Target: a Fermi velocity of 11.9 ×10⁵ m/s, tolerance 0.3 ×10⁵ m/s, among 9 crystals with the antifluorite structure. The calculations use r2SCAN in the unnamed code and treat one candidate at a time.

Each candidate already has a calculated mean nearest-neighbour distance. The values are these:

```
candidate  mean nearest-neighbour distance (Å)
Ir2P                                      2.40
Al2Au                                     2.60
In2Ag                                     2.86
In2Ir                                     2.75
Ir2B                                      2.30
In2Pd                                     2.77
Pt2Si                                     2.47
Cu2O                                      2.20
Mg2Cd                                     2.90
```

Earlier results on crystals with the antifluorite structure guide the selection. Where the mean nearest-neighbour distance is larger, the Fermi velocity is mostly higher as well. For In2Ag, the first candidate, the calculation gives 13.0 ×10⁵ m/s. Since the value is too high, we choose In2Pd, whose mean nearest-neighbour distance is smaller at 2.77 Å. Its result is 12.3 ×10⁵ m/s. A linear estimate points to a mean nearest-neighbour distance of roughly 2.72 Å. The closest remaining candidate is In2Ir, with 2.75 Å. It yields 8.6 ×10⁵ m/s. After three runs, no candidate remains in the expected range. Judging by the results and the rule behind the search, the wanted crystal should have a mean nearest-neighbour distance between 2.75 Å and 2.77 Å. No untried crystal lies there. The closest result comes from In2Pd, with 12.3 ×10⁵ m/s.